We seek, among 13 crystals that contain caesium, a crystal whose effective electron mass is 0.169 mₑ, to within 0.020 mₑ. Candidates are calculated one after another with PBE in PySCF 2.15.1. The crystal structures had been relaxed beforehand with a different method, PBEsol. For each candidate, the minimum direct gap is already known from previous calculations. The table below shows these values.

| candidate | structure | minimum direct gap (eV) |
|---|---|---|
| CsGeBrCl2 | P4/mmm | 0.4 |
| Cs2BaSnI6 | P4/m | 1.5 |
| CsPbIBrCl | Pmmm | 1.3 |
| Cs2HgSe2 | Pbam | 2.0 |
| CsF | rock salt | 5.9 |
| Cs2HgS2 | Pbam | 2.3 |
| CsAlO2 | Fd-3m | 4.5 |
| CsPbBrCl2 | P4/mmm | 1.4 |
| Cs2Pb2BrCl5 | Cmmm | 1.9 |
| Cs2GePbI6 | Fm-3m | 0.7 |
| CsAlSe2 | Fd-3m | 0.4 |
| Cs2SnPbCl6 | P4/mmm | 1.1 |
| Cs2HgTe2 | Pbam | 1.9 |

The choice is guided by a trend seen in earlier results for crystals that contain caesium. In these, the effective electron mass is mostly larger where the minimum direct gap is larger.

For CsPbBrCl2, the first candidate, the calculation yields 0.190 mₑ.

Since the value is too high, the next candidate should have a smaller minimum direct gap. For CsPbIBrCl (1.3 eV), the result is 0.163 mₑ.

This value is close enough to the target of 0.169 mₑ. The search among the crystals ends here.